LDA calculations in CP2K locate the pressure that gives CaMg2As2 (P-3m1) a volume per atom of 21.851 Å³, within 0.070 Å³. We can run calculations only at 0, 1, 2, 3 and 4 GPa.

The first run, at 0 GPa, gives 22.453 Å³. The current result is too high, and pressure lowers the volume per atom. The search therefore tries 1 GPa next and obtains 22.047 Å³. Progress is in the right direction but insufficient, so we push on to 2 GPa. This gives 21.708 Å³. The available settings do not include one that hits the target. Settings 1 GPa and 2 GPa are adjacent and their results enclose 21.851 Å³, but both miss the tolerance. Setting 2 GPa gives the closer value, 21.708 Å³. A straight line through the two results crosses the target at about 1.6 GPa.